# Finding a target mean nearest-neighbour distance among crystals of space group I4/m

Which of 14 crystals of space group I4/m has a mean nearest-neighbour distance of 2.19 Å, within 0.03 Å? I calculated the mean nearest-neighbour distance with PBEsol in the unnamed plane-wave code, one candidate at a time.

The known mean atomic mass of the candidates is as follows.

| candidate | mean atomic mass (u) |
|---|---|
| Ba4PbO5 | 83.65 |
| Ba2SnPbO6 | 69.66 |
| CoCu4 | 62.62 |
| Sc4InN5 | 36.47 |
| Sr2HfTiO6 | 49.76 |
| TaPt4 | 192.25 |
| Y4ScAs5 | 77.52 |
| Sr2TaGaO6 | 52.19 |
| CoAg4 | 98.08 |
| Cu4Mo | 70.03 |
| Ba4SrO5 | 71.69 |
| LaTaPb2O6 | 83.03 |
| CoAu4 | 169.36 |
| Sr2FeTeO6 | 45.47 |

I relied on a trend seen in earlier results for crystals of space group I4/m: where the mean atomic mass is higher, the mean nearest-neighbour distance is mostly larger as well.

For the first candidate, Ba4PbO5, the mean nearest-neighbour distance is 2.68 Å. That is too high, so I turned next to a crystal with a lower mean atomic mass: Sc4InN5, whose mean atomic mass is 36.47 u. It gives 2.19 Å. This is the crystal sought, with a value that matches 2.19 Å within the tolerance.